Here we go through 8 crystals of space group Pa-3, calculating the elastic constant C11 of one at a time with SevenNet-0 in SevenNet 0.13.0, until one reaches 368 GPa within 10 GPa.

From earlier calculations, the candidates have the following mean nearest-neighbour distances.

| candidate | mean nearest-neighbour distance (Å) |
|---|---|
| PtAs2 | 2.4831 |
| TiO2 | 1.9931 |
| PdSe2 | 2.5388 |
| PdAs2 | 2.4849 |
| PdTe2 | 2.7694 |
| IrO2 | 2.0190 |
| RuO2 | 2.0054 |
| NiAs2 | 2.4033 |

Earlier results for crystals of space group Pa-3 show that those with a larger mean nearest-neighbour distance mostly have a lower elastic constant C11. This guides the choice of candidates.

For NiAs2, the first candidate, the elastic constant C11 is 144 GPa. That falls short. A crystal with a smaller mean nearest-neighbour distance is next, namely RuO2 at 2.0054 Å, giving 372 GPa. This crystal meets the target of 368 GPa, so the search stops after two runs.